Target Debye temperature among crystals of space group R-3

Candidates are taken from 9 crystals of space group R-3 and calculated one by one with UPET at the PET-OMAD-S level, until one has a Debye temperature within 20.0 K of 546.4 K. The following table lists the known mean atomic mass of each candidate.

```
candidate  mean atomic mass (u)
AlInTe3                     105
MgSiS3                       30
Li2NbBiO6                    41
Pd2PtTe6                    130
CaCdC2O6                     27
ZnCdC2O6                     30
Na2MoSiO6                    27
MgSiO3                       20
MoTe3O12                     42
```

Earlier results for crystals of space group R-3 show that those with a higher mean atomic mass mostly have a lower Debye temperature. This guides the choice of candidates. The search starts with MgSiO3, which gives 918.2 K. Too high. Next candidate with a higher mean atomic mass: AlInTe3 (105 u), result 156.6 K. This is too low, so a crystal with a lower mean atomic mass is next: MoTe3O12, with 42 u. It gives 547.7 K. The crystal sought has been found, after three runs.